We have 9 crystals of space group Amm2. We want one whose density is 6.250 g/cm³, give or take 0.300 g/cm³. The density comes from MACE-MPA-0 calculations in MACE 0.3.16, one crystal after another. For every candidate, we already know the mean atomic mass:

| candidate | mean atomic mass (u) |
|---|---|
| Nb2Co5Ir | 84.1 |
| Fe3Pt2Re3 | 139.5 |
| Fe3CoNi2B6 | 34.1 |
| Sr3ZrHfSnO9 | 53.0 |
| LiLa5Si4 | 81.4 |
| In2Au2SnSb | 144.0 |
| NbW | 138.4 |
| CuAu | 130.3 |
| WSnO5 | 54.6 |

In crystals of space group Amm2, mean atomic mass and density mostly rise together: a higher mean atomic mass goes with a higher density. Earlier results show this, and we use it here.

1. We calculate In2Au2SnSb first. It gives 9.254 g/cm³.
2. Since the result is too high, we choose a crystal with a lower mean atomic mass. This is CuAu, at 130.3 u. Its result is 13.440 g/cm³.
3. CuAu breaks the rule of thumb. Its result moved away from the target. Clearly mean atomic mass is not the only factor. We go on. Since the result is too high, we choose a crystal with a lower mean atomic mass. This is WSnO5, at 54.6 u. Its result is 6.262 g/cm³.

So the search ends with this crystal, close enough to 6.250 g/cm³.